Calculations with PET-MAD-S 1.6 in UPET were used to establish at which share of Al replaced by Ga the mean nearest-neighbour distance of Al2AsP (R3m) comes to 2.3958 Å, with a tolerance of 0.0005 Å. Calculations are available only at 0, 16.7, 66.7, 83.3 and 100 %.

An initial calculation at 66.7 % resulted in 2.3887 Å. Being below the target, this value calls for a second run to show which way to go. At 83.3 %, 2.3865 Å was obtained. A straight line through the last two runs reaches the target at about 13 %. The nearest available setting, 16.7 %, gave 2.3937 Å. The last step went in the right direction but not far enough, so the next run was made further on, at 0 %. It gave 2.3961 Å. With 2.3961 Å at 0 %, the target is met, and the search ends after four runs.